Which of 14 crystals of space group R-3m comes to a Young's modulus of 56 GPa, within 1 GPa? Calculations with rVV10 in the unnamed plane-wave code, made one candidate at a time, answer this. For each candidate, the formation energy was already available from earlier calculations. These values are as follows.

| candidate | formation energy (eV/atom) |
|---|---|
| PbAs2Te2Se2 | -0.185 |
| Sc2SnTe4 | -0.879 |
| Sc2PbTe4 | -0.904 |
| Sb2TeSe2 | -0.182 |
| As2Te2Se | -0.052 |
| Bi2Te2Se | -0.296 |
| Ge4Te3Se | -0.129 |
| Sc2GeTe4 | -0.831 |
| GePb3Se4 | -0.317 |
| MgGa2Se4 | -0.753 |
| Ga2TeSe2 | -0.305 |
| ZnCN2 | -0.092 |
| Zr3TiTe8 | -0.766 |
| Sb2Te2Se | -0.183 |

For crystals of space group R-3m, earlier results indicate that the Young's modulus is mostly higher where the formation energy is higher. I chose the candidates accordingly.

A first calculation for Ga2TeSe2 gave 27 GPa. With the result too low, a higher formation energy was called for, and As2Te2Se (-0.052 eV/atom) came next, giving 57 GPa. With this result inside the tolerance, this crystal is the one sought, found after two runs.